# Identification of a crystal with the required change in volume per atom among point defects in crystals that contain calcium

The change in volume per atom is calculated with PBEsol in GPAW for one candidate at a time, until one of 11 point defects in crystals that contain calcium gives -0.541 % within 0.100 %. Values of distance to the site's neighbours already calculated for the candidates are collected in the following table.

| candidate | crystal structure | defect | mean distance to neighbours (Å) |
|---|---|---|---|
| CaMoO4 | I4_1/a | 12.5% N | 1.8232 |
| Ca2Ge | Pnma | 25% As | 3.1926 |
| SrCa4S5 | R-3m | Br-doped, cell of 30 atoms | 2.9960 |
| Sr3CaSe4 | Pm-3m | Ag-doped, cell of 32 atoms | 2.9364 |
| CaMnSi | P4/nmm | 25% Al | 2.4876 |
| Sr2Ca2SiGe | Pmn2_1 | Y-doped, cell of 24 atoms | 2.9335 |
| CaBe2Ge2 | P4/nmm | In-doped, cell of 30 atoms | 2.5103 |
| CaCo2As2 | I4/mmm | 10% Cu | 2.3761 |
| Ca3P2O8 | R-3m | 25% Si | 1.6385 |
| Rb2Ca2SbAs | P4mm | 25% Ba, +1.5% biaxial strain in the (001) plane | 4.0174 |
| Ba2CaWS6 | I4/m | La-doped, cell of 30 atoms | 3.1430 |

Earlier results for point defects in crystals that contain calcium show that those with a larger distance to the site's neighbours mostly have a smaller change in volume per atom. This is used to guide the choice of candidates.

A change in volume per atom of -1.911 % is obtained for Ag-doped Sr3CaSe4, the first candidate. Since the value is too low, CaCo2As2 with 10% Cu is calculated next for its smaller distance to the site's neighbours of 2.3761 Å. The result is 0.789 %. A straight line through the last two results puts the target at a distance to the site's neighbours of about 2.6521 Å. In-doped CaBe2Ge2 comes nearest among those left (2.5103 Å) and gives 1.660 %. Contrary to the rule of thumb, In-doped CaBe2Ge2 lies further from the target, which shows that the distance to the site's neighbours alone does not decide. The search goes on. Since the value is too high, Y-doped Sr2Ca2SiGe is calculated next for its larger distance to the site's neighbours of 2.9335 Å. The result is -0.606 %. The crystal sought is thus identified after four runs.